Step by step: screening point defects in crystals that contain oxygen for their substitution energy

We want to find, among 12 point defects in crystals that contain oxygen, a crystal with a substitution energy of 6.247 eV, allowing 0.300 eV either way. The substitution energy is calculated for one candidate after another with r2SCAN+D3(BJ)-ATM in the unnamed plane-wave code.

Earlier calculations give the change in volume per atom for every candidate, as shown in the following table.

```
candidate,crystal structure,defect,change in volume (%)
CaMoO4,I4_1/a,"Ta-doped, cell of 48 atoms",-0.027
Ca2Ta2O7,Fd-3m,"P-doped, cell of 44 atoms",3.114
MgWO4,P2/c,"Ag-doped, cell of 24 atoms",3.485
Ba2LaTaO6,R-3,"N-doped, cell of 30 atoms",0.596
Ta2O5,Cmmm,"Se-doped, cell of 42 atoms",-0.098
SrMoO4,I4_1/a,"Ta-doped, cell of 24 atoms",0.194
Na3InP2O8,C2/m,"N-doped, cell of 42 atoms",0.740
Cu4O3,I4_1/amd,"Cl-doped, cell of 28 atoms",5.790
Sr3Ti2O7,I4/mmm,"Bi-doped, cell of 48 atoms",3.378
LiTaO3,R3c,"P-doped, cell of 40 atoms",4.122
Sc2Ge2O7,C2/m,"Sn-doped, cell of 33 atoms",1.849
LaAlO3,R-3c,"W-doped, cell of 40 atoms",3.071
```

When we look at earlier results for point defects in crystals that contain oxygen, a larger change in volume per atom tends to go with a higher substitution energy. That gives us a sensible way to choose.

To begin, we take Bi-doped Sr3Ti2O7, which gives 9.268 eV. We are above the target, so we go to Sn-doped Sc2Ge2O7, whose change in volume per atom of 1.849 % is smaller. This gives 1.050 eV. If the change in volume per atom and the result were linked by a straight line, the target would sit at about 2.816 %. We choose W-doped LaAlO3, whose change in volume per atom of 3.071 % is closest, and get 6.112 eV. The search ends with W-doped LaAlO3, at 6.112 eV. That meets the target, and it needed three runs.